Searching crystals of space group C2/m for a chosen mean nearest-neighbour distance

The task is to find, among 12 crystals of space group C2/m, a crystal whose mean nearest-neighbour distance is 2.55 Å, to within 0.04 Å. Each candidate is calculated in turn with PW91 in VASP 6.6.1. The following table lists the candidates together with their mean atomic mass, which is already known.

| candidate | mean atomic mass (u) |
|---|---|
| RbAuBr3 | 104.43 |
| S | 32.06 |
| Se | 78.97 |
| Sc2Al2InN5 | 32.87 |
| TaAs2 | 110.26 |
| NaAuBr3 | 91.93 |
| In2Ag3Sn2 | 112.95 |
| Nb2O5 | 37.97 |
| Ti4ZnAu | 75.64 |
| SiGeSn2 | 84.53 |
| Hf4ZnAu | 162.72 |
| Pb2SO5 | 65.81 |

Among crystals of space group C2/m, earlier results show a general pattern: where the mean atomic mass is higher, the mean nearest-neighbour distance is mostly larger as well. This helps guide the search.

1. For the first candidate, Nb2O5, the mean nearest-neighbour distance is 1.88 Å.
2. As the value falls short of the target, a crystal with a higher mean atomic mass is chosen next. This is RbAuBr3, at 104.43 u, and the result is 2.69 Å.
3. A straight line through the last two results puts the target at a mean atomic mass of about 92.94 u. Of the remaining candidates, NaAuBr3 comes nearest, with 91.93 u, and gives 2.58 Å.

This crystal therefore meets the target, and the search stops after three runs.